### Selection of a crystal by electron affinity from films that contain sulfur

The aim was to find which of 9 films that contain sulfur had an electron affinity of 3.69 eV, within 0.08 eV. The electron affinity was calculated for one candidate at a time with HSE06 in VASP. The crystal structures had been relaxed with PBEsol before these calculations. The band gap of each candidate was known from earlier calculations and is listed below.

```
candidate         crystal structure    film  band gap (eV)
AgBiS2(11-20)                  R-3m   8.3 Å          2.477
PdSeS(010)                   P2_1/c  11.4 Å          0.341
BaS(110)                  rock salt  15.7 Å          2.551
ScAgS2(11-20)                   R3m   7.4 Å          2.776
InS(001)                       Pnnm   5.9 Å          1.288
NaBS2(010)                   P2_1/c   8.2 Å          3.261
Mg2TeS(11-20)                  P3m1  10.7 Å          3.256
Cd2HgSeS2(11-20)               P3m1   6.3 Å          2.279
ZnHgSeS(11-20)                 P3m1   6.0 Å          2.522
```

Earlier data on films that contain sulfur linked a larger band gap with a smaller electron affinity in most cases. This relation, limited to films that contain sulfur, directed the search. For InS(001), the first candidate, the result was 4.60 eV. Since the value exceeded the target, Cd2HgSeS2(11-20) was chosen for its larger band gap of 2.279 eV. Its result was 3.92 eV. Linear estimate of the band gap at the target: about 2.614 eV. Nearest remaining candidate: BaS(110) (2.551 eV). Result: 1.82 eV. A linear estimate from the last two results placed the target near a band gap of 2.309 eV. The closest candidate left was AgBiS2(11-20), at 2.477 eV, which gave 3.17 eV. After four runs, no crystal was found. The results and the search rule placed the band gap of the wanted crystal between 2.279 eV and 2.477 eV, and none of the remaining candidates lay in that interval. The nearest value came from Cd2HgSeS2(11-20), with 3.92 eV.